# Finding the biaxial strain in the (0001) plane that gives NaInO2 (R-3m) its desired static permittivity

Calculations with PBE, performed in VASP, are used to locate the biaxial strain in the (0001) plane at which NaInO2 (R-3m) has a static permittivity of 12.41, within 0.07. Within this study, a crystal can be computed at 0, +0.8, +1.6 and +2.4 % only.

Starting at +1.6 % gives a value of 11.94. Because the value is below the target and its trend is not yet known, the next run is placed at 0 %. It gives 11.10. Drawing a straight line through the last two points places the target near +2.50 %. The run is made at +2.4 %, the nearest possible setting, and returns 12.42. The value is acceptably close to 12.41, and no further runs are required.